**Finding the pressure that sets the lattice parameter a of PtWS4 (P2/m)**

For PtWS4 (P2/m), we search for the pressure that gives a lattice parameter a of 5.1897 Å within 0.0050 Å. The runs use vdW-DF-cx in SIESTA. Calculations are available only at 0, 0.5, 1 and 1.5 GPa.

The search begins at 0 GPa, with a result of 5.2294 Å. Because pressure usually shortens the lattice parameters, a result that is too high points to 1 GPa. That setting gives 5.1536 Å. A straight line through the last two points meets the target near 0.52 GPa. We take 0.5 GPa, the nearest setting, which gives 5.1905 Å. It matches the target of 5.1897 Å within the tolerance. No further runs are needed.